This section determines the share of Ge replaced by Sn required for CaGaGeH (P3m1) to reach a lattice parameter c of 4.81 Å within 0.01 Å. All runs were performed in ABINIT at the PBEsol level. No settings other than 0, 33.3, 66.7 and 100 % are accessible in the calculations.

The first setting tested was 33.3 %, giving 4.72 Å. As the result lies below the target and the trend is not yet known, a second point was calculated at 0 %, with the result 4.66 Å. As the value moved away from the target, a setting on the opposite side, 66.7 %, was tried next, yielding 4.77 Å. A linear estimate from the last two results places the target near 91 %. The closest available setting is 100 %, which gave 4.83 Å. It was found that 4.81 Å falls between the results for 66.7 % and 100 %, which are neighbouring settings, while neither result is within the tolerance. The search was therefore ended without a match. 100 % is the closest, at 4.83 Å. A linear estimate places the target at about 89 %.